We look for the pressure at which KCl (rock salt) has a volume per atom of 24.86 Å³, within 0.40 Å³, using PW91 calculations in Quantum ESPRESSO 7.5. Calculations are available only at the following settings: 0, 2, 4 and 8 GPa.

The search begins at 4 GPa, with a result of 27.25 Å³.

So far the result is too high. It is known that pressure lowers the volume per atom. The search therefore continues with 8 GPa and obtains 24.79 Å³.

This lies within the tolerance of the target, so the search ends after two runs.

Exactly 24.86 Å³ would follow at about 7.89 GPa, interpolated between the runs.